At which pressure does ZrZn2 (cubic Laves) reach a volume per atom of 15.40 Å³, within 0.04 Å³? We answer that by running PBEsol calculations in Quantum ESPRESSO 7.5. We can only run it at 0, 2.5, 5 and 7.5 GPa, so those are the settings to pick from.

At 0 GPa, the result is 15.99 Å³. The value so far is too high, and we know that pressure lowers the volume per atom. That points us to 2.5 GPa, which gives 15.67 Å³. A linear estimate based on the last two runs says about 4.6 GPa. The nearest setting we have is 5 GPa, giving 15.42 Å³. That lands inside the tolerance around the target of 15.40 Å³, so we stop.